This memo reports a search for the biaxial strain in the (11-20) plane at which B2PN (P3m1) has a density of 3.037 g/cm³, to within 0.007 g/cm³. All runs use GFN1-xTB in tblite. Runs are available only at -1, 0, +1 and +2 %.

The first run, at 0 %, gives 3.083 g/cm³. Current result: too high. It is known that stretching a crystal usually lowers its density. That points to +1 %, which gives 3.033 g/cm³. The result meets the target (3.037 g/cm³) within tolerance. Search complete.